Reaching a target mean nearest-neighbour distance in Si2N2O (Cmc2_1) by varying the biaxial strain in the (010) plane

This study searches for the biaxial strain in the (010) plane that brings the mean nearest-neighbour distance of Si2N2O (Cmc2_1) to 1.6800 Å, to within 0.0010 Å, using PBEsol calculations in Quantum ESPRESSO. Runs can be performed at 0, +1.2, +2.4 and +3.6 %, and at no settings in between.

A first calculation at +2.4 % returns 1.6844 Å. At this point the result is too high. It is known that stretching a crystal usually moves its atoms apart. This points the search toward +1.2 %, where the value is 1.6774 Å. Both neighbouring settings, +1.2 % and +2.4 %, miss the tolerance, although the target of 1.6800 Å lies between their results. The search therefore reports +1.2 % as the closest, with 1.6774 Å. Interpolating linearly between the two results gives an estimate of about +1.6 %.